# Searching crystals of space group Cm for a target density

Task: among 13 crystals of space group Cm, find one whose density is 4.86 g/cm³, within 0.10 g/cm³. Candidates are computed one after another. We use rev-vdW-DF2 in VASP. The table below lists the known mean atomic mass of each candidate.

\begin{tabular}{lr}
\hline
candidate & mean atomic mass (u) \\
\hline
Cd2Si2As3I3 & 88.65 \\
BiSb3Te2Se4 & 114.53 \\
GeSnSb4Te2S6 & 80.42 \\
AlGa2Sb3As4P2 & 74.45 \\
MgSn3O4 & 55.55 \\
Sb4Te4SeS & 110.85 \\
Hf3Te2Se3S & 117.74 \\
ZnSn7S8 & 72.05 \\
Si2PbS & 73.86 \\
Ni2As3P2F3 & 46.11 \\
W2Sn2Se3S5 & 83.53 \\
Al2B3PN4 & 17.34 \\
PtSn2Se5S & 95.49 \\
\hline
\end{tabular}

We limit the rule to crystals of space group Cm. For these, earlier results show that a higher mean atomic mass mostly means a higher density. The next candidate is chosen accordingly.

First candidate: GeSnSb4Te2S6, with a density of 5.14 g/cm³. The value is too high. We choose AlGa2Sb3As4P2, whose mean atomic mass is lower, at 74.45 u. It returns 5.08 g/cm³. Too high. The next candidate needs a lower mean atomic mass. We take ZnSn7S8, at 72.05 u. The result is 4.92 g/cm³. This crystal is the one we were looking for. The search ends.